Searching crystals that contain fluorine for a target maximum zone-centre phonon frequency without LO shift

The search is among 10 crystals that contain fluorine. The target is a maximum zone-centre phonon frequency without LO shift of 310 cm⁻¹, within 6 cm⁻¹. Calculations are made singly, with optB88-vdW in SIESTA. The volume per atom of each candidate is known from earlier calculations. The values are listed below.

| candidate | volume per atom (Å³) |
|---|---|
| Sr2NF (R-3m) | 18.90 |
| BaClF (P4/nmm) | 23.64 |
| BaBrF (P4/nmm) | 25.71 |
| NbSbF (R3m) | 19.68 |
| CdPbPF (P4/nmm) | 20.76 |
| BaSrF4 (R-3m) | 17.87 |
| SrCaF4 (R-3m) | 14.87 |
| SrPbF4 (R-3m) | 16.76 |
| BaLiF3 (cubic perovskite) | 12.95 |
| BaIF (P4/nmm) | 29.22 |

Earlier results for crystals that contain fluorine show that those with a larger volume per atom mostly have a lower maximum zone-centre phonon frequency without LO shift. This is used to guide the choice.

First, BaBrF is calculated. The result is 263 cm⁻¹. This is too low. So a crystal with a smaller volume per atom is taken next: CdPbPF, with 20.76 Å³. It gives 291 cm⁻¹. By a linear estimate, a volume per atom of about 17.40 Å³ is needed. The closest remaining candidate is BaSrF4 (17.87 Å³). The result is 313 cm⁻¹. The target of 310 cm⁻¹ is met by this crystal. The search stops here.